Among 14 crystals that contain arsenic, the target is a Debye temperature of 243.36 K to within 10.00 K. Calculations use PET-MAD-S 1.6 in UPET and treat one candidate at a time. Known values of mean atomic mass for all candidates:

```
candidate    structure  mean atomic mass (u)
Cd4GeSn3As8         C2                  92.4
AlInAs2          P-4m2                  72.9
InPt6As         P4/mmm                 170.0
Al2Ga2SbAs3       Pmm2                  67.5
Al2SbAs           P3m1                  62.7
GaIn3Sb2As2       Pmm2                 100.9
Ga2SbAs            R3m                  84.0
AlB5As2P4         P3m1                  29.6
Ga4As3P           Pmm2                  66.8
B4Sb2AsP         P-42m                  49.1
Ga6Sb4AsP           Cm                  84.3
ZnSnAs2           P3m1                  83.5
Al2AsP           P-4m2                  40.0
In5SbAs2P2       I-4m2                  90.8
```

Earlier results for crystals that contain arsenic show that those with a higher mean atomic mass mostly have a lower Debye temperature. This guides the choice of candidates. The search begins with B4Sb2AsP, which gives 586.82 K. The result exceeds the target. Moving to a higher mean atomic mass, we take GaIn3Sb2As2 (100.9 u), which gives 224.14 K. The last two results, on a straight line, place the target near a mean atomic mass of 98.2 u. We take Cd4GeSn3As8, the closest of the rest at 92.4 u, and obtain 228.14 K. A linear estimate from the last two results points to a mean atomic mass near 60.1 u. The closest remaining candidate is Al2SbAs, at 62.7 u, with 317.19 K. Joining the last two results by a straight line gives a mean atomic mass of roughly 87.3 u. Among those left, Ga6Sb4AsP is nearest at 84.3 u. It yields 283.84 K. Above target, so the search moves to In5SbAs2P2, with a higher mean atomic mass (90.8 u), and obtains 237.36 K. This crystal meets the target of 243.36 K, and the search stops here.